Searching crystals that contain platinum for a given maximum atomic spin moment

This search runs through 13 crystals that contain platinum one by one. It stops at a maximum atomic spin moment of 2.52 μB, within 0.08 μB. All calculations use PBEsol in VASP.

Each candidate has a mean nearest-neighbour distance from earlier calculations. These are listed below.

```
candidate          structure  mean nearest-neighbour distance (Å)
CoPtSi                    Pm                                2.288
Co3PdPt2                P3m1                                2.531
GdPt3             Cu3Au type                                2.885
Fe2Ni2PdPt3             Pmm2                                2.589
Co3Ni3Pt2               P4mm                                2.533
Fe3Ni3Pt2               P4mm                                2.537
Mn2GaPt                 Pmmm                                2.620
FeCoPdPt                Pmmm                                2.634
Fe3Co3Ni3PdPt2            Pm                                2.476
MnPtAs          half-Heusler                                2.565
Co2Ni3Pd2Pt             Pmm2                                2.532
Fe9Pd2Pt                Cmmm                                2.579
MnFeCo9Pt               P3m1                                2.469
```

Earlier results cover crystals that contain platinum. In these, the maximum atomic spin moment is mostly larger where the mean nearest-neighbour distance is larger. The search uses this as a guide.

Mn2GaPt is calculated first. It gives 3.06 μB.

Too high. MnPtAs, with a smaller mean nearest-neighbour distance of 2.565 Å, comes next. It yields 3.73 μB.

The result for MnPtAs moved away from the target. This goes against the rule of thumb. The mean nearest-neighbour distance alone does not decide the outcome. With the result above the target, MnFeCo9Pt is selected next for its smaller mean nearest-neighbour distance of 2.469 Å. This yields 2.56 μB.

This crystal meets the target of 2.52 μB. The search stops.